At what strain along [010] under uniaxial stress does the volume per atom of Mo4SeS7 (Cm) reach 18.302 Å³, within 0.008 Å³? We answer this with r2SCAN+D3(BJ) calculations in VASP. Runs are limited to 0, +0.5, +1 and +1.5 %, and no intermediate settings are available.

We begin at 0 %, which gives 18.187 Å³. So far the value is too low. It is known that stretching a crystal usually gives it more volume. The search therefore moves to +0.5 %, which gives 18.245 Å³.

The last two results define a straight line that meets the target at about +0.99 %. At +1 %, the nearest setting available, the value is 18.299 Å³. This lies within the tolerance, and the search is complete after three runs in total.